## Matching a target ionisation energy within a set of films that contain sodium

The 10 candidates are films that contain sodium, and the aim is an ionisation energy of 3.51 eV within 0.10 eV. Calculations use PBEsol in GPAW, one candidate per run.

The candidates and their band gap, taken from earlier calculations:

```
candidate,crystal structure,film,band gap (eV)
NaInTe2(101),I4/mcm,10.8 Å,0.90
Na3I2Br(11-20),P-6m2,6.5 Å,3.53
KNaTe(001),Pnma,4.6 Å,1.89
NaBH4(001),P4_2/nmc,14.5 Å,5.81
NaYSO(11-20),P3m1,4.2 Å,2.70
Na4SnS4(001),P-42_1c,3.5 Å,2.23
NaGeNO(100),Pca2_1,8.4 Å,2.25
Na4HgP2(11-20),R-3m,7.5 Å,0.47
KNaI2(11-20),R-3m,4.7 Å,3.70
NaHO(010),P2_1/m,6.7 Å,2.70
```

The choice was guided by earlier results for films that contain sodium: where the band gap is larger, the ionisation energy is mostly higher as well.

A first calculation, for NaYSO(11-20), gives 4.90 eV. To bring the result down, NaInTe2(101) is calculated next, with a smaller band gap of 0.90 eV. It gives 4.95 eV. Against the rule of thumb, NaInTe2(101) moved the result away from the target. Clearly the band gap is not the only factor, and the search goes on. Since the last value exceeds the target, a candidate with a smaller band gap is chosen. Na4HgP2(11-20) (0.47 eV) gives 3.51 eV. This crystal matches the target, so the search is stopped. Total: three runs.